The task is to find the thickness of a film with (110) faces at which the ionisation energy of Mg2C (antifluorite) reaches 3.75 eV, within 0.01 eV. We answer this with TASK calculations in VASP 6.6.1. Before running these calculations, we relaxed all structures with r2SCAN. The available settings are 3.8, 7.7, 11.5 and 15.3 Å. Nothing in between can be computed.

We start at 11.5 Å and get 3.73 eV. The value is below the target, but from a single run we cannot tell the direction. A second run at 7.7 Å gives 3.65 eV. Wrong direction. The next setting, 15.3 Å, lies on the other side and gives 3.75 eV. The result lies within the tolerance, which completes the search.

To keep track of what was done, the runs are summarised here in the order they were made.

```
thickness (Å)  ionisation energy (eV)
11.5                             3.73
7.7                              3.65
15.3                             3.75
```